The aim here is a band gap of 0.188 eV for Ga4As3N (I-42m), to within 0.030 eV, by adjusting the share of Ga replaced by Al. Each trial is a calculation with PBE in VASP. Only the following settings can be computed: 0, 25, 50, 75 and 100 %.

The first run, at 100 %, gives 0.679 eV. The first run already used a setting at one end of the available range, and its result came out too high. That leaves only settings on one side to try, so the next run uses 75 %. It gives 0.559 eV.

That was a move in the right direction, though it fell short. Going further, to 25 %, gives 0.205 eV. This is close enough to the target of 0.188 eV, so the search stops after three runs.